The task was to find the pressure that brought the mean nearest-neighbour distance of Ti2PtMoSi4 (Pm) to 2.4169 Å, within 0.0030 Å. Each run was a PET-MAD-S 1.6 calculation done in UPET. We restricted ourselves to 0, 4, 8 and 16 GPa, because no calculations could be carried out at any other setting.

At 0 GPa, the first calculation gave 2.4661 Å. We were too high at this stage. Since pressure usually brings the atoms closer together, we moved to 8 GPa, on the side that should correct this. That run gave 2.4420 Å. We drew a straight line through the last two results. It crossed the target at about 16.3 GPa, so we ran the nearest available setting, 16 GPa, and got 2.4149 Å. The value lay within the tolerance, and the search was complete after three runs.

The runs described so far are gathered in the following table, in the order in which they were done.

```
pressure (GPa)  mean nearest-neighbour distance (Å)
0                                            2.4661
8                                            2.4420
16                                           2.4149
```